The objective is to find, among 16 crystals of four elements, a crystal whose minimum direct gap is 0.9 eV within 0.1 eV. Each candidate is calculated separately with PBEsol in SIESTA. The crystal structures used here had previously been relaxed with PBE. Known values of the mean atomic mass for the candidates are as follows.

```
candidate	structure	mean atomic mass (u)
Sc2TiSiO7	Cm	25.3
LaYAl2O6	I-42m	37.8
ZnCdSn2O6	R3	51.1
ScZnInO4	R3m	41.3
Al2Cu2TeSe3	C2	68.2
MgSnBi2O6	Cm	65.7
LuNbSi2O8	I-4m2	37.7
Zr2SiSnO8	I-4m2	38.1
Zr2TiSiO8	P-4m2	32.2
AlGaIn2O6	P-6m2	42.2
ZnCd5Se5S	Pm	87.9
Y2Sc4InN7	R3m	40.8
LuYSc2O6	P4/mmm	45.0
AlGaSnO5	P2/m	36.9
Al5InWO12	P1	32.9
Y2SiGeO7	Cm	35.5
```

The selection relies on a trend seen in earlier results for crystals of four elements: those with a higher mean atomic mass mostly have a smaller minimum direct gap. The first candidate is Sc2TiSiO7, whose minimum direct gap comes out as 4.0 eV. To lower the result, the next crystal has a higher mean atomic mass: Al2Cu2TeSe3, at 68.2 u. Its calculation gives 0.9 eV. The search is therefore complete, with this crystal as the result after two runs.